This page tracks a search: what strain along [110] under uniaxial stress brings the volume per atom of Sr2MnCoO6 (Fm-3m) to 11.252 Å³, to within 0.007 Å³? The calculations use PBE in VASP 6.6.1. We pick the answer from -2.4, -1.6, -0.8 and 0 %, because those are the only settings we can run.

We begin with 0 %, which gives 11.385 Å³. The current value is too high. Physics tells us that stretching a crystal usually gives it more volume. On that basis we pick −0.8 % next and get 11.336 Å³. A straight line through the last two points meets the target at roughly −2.17 %. At −2.4 %, the nearest setting, we get 11.251 Å³. The result falls within the tolerance, and we stop after three runs.